### Tuning the in-plane stress of Ni2Pd2SiGe3 (Pm) by biaxial strain in the (001) plane

This brief looks for the biaxial strain in the (001) plane at which Ni2Pd2SiGe3 (Pm) has an in-plane stress of -1.669 GPa, to within 0.300 GPa. The calculations use MACE-MPA-0 and are run with MACE. For reference, the available settings are -2, -1, +1 and +2 %, and no others.

The search starts at +2 %, with a result of 3.181 GPa.

The value so far is too high. Since more stretching needs more tensile stress, the next run moves to -1 %, which gives -1.826 GPa.

That is close enough to the target of -1.669 GPa, and the search stops here.

For reference, interpolating the results gives about -0.91 % as the setting for exactly -1.669 GPa.